**Step by step: choosing the biaxial strain in the (001) plane for a wanted volume per atom in GeSnBi4Te8 (C2/m)**

In this example we wanted to know at which biaxial strain in the (001) plane the volume per atom of GeSnBi4Te8 (C2/m) reached 32.66 Å³, within 0.03 Å³. We answered this with PBE calculations in VASP. We could only run calculations at -2.25, -1.5, -0.75 and 0 %, so we limited the search to these settings.

As a starting point we chose -1.5 %. The result was 32.47 Å³. We were too low at this stage. Since stretching a crystal usually gives it more volume, we moved to 0 %, on the side that should correct this. That run gave 32.92 Å³. A linear estimate from the last two runs put the target near -0.87 %. We used -0.75 %, the closest setting we could take, and obtained 32.67 Å³. The value lay within the tolerance, and the search was complete after three runs.